Target: a minimum direct gap of 2.000 eV for LiZnAs (half-Heusler), within 0.050 eV. I vary the pressure and calculate with PBEsol+U, using VASP. Runs are possible at 0, 4, 8, 12 and 16 GPa only.

At 0 GPa the result is 0.944 eV. I started at one end of the available settings and the value was too low. Every remaining setting lies on one side. With 4 GPa the value is 1.268 eV. From a straight line through the last two runs: about 13.0 GPa. Next run at 12 GPa, the closest I can use. Result: 1.773 eV. A linear estimate gives about 15.6 GPa. I take 16 GPa, the nearest setting, and get 1.981 eV. That is within the tolerance, so I stop here.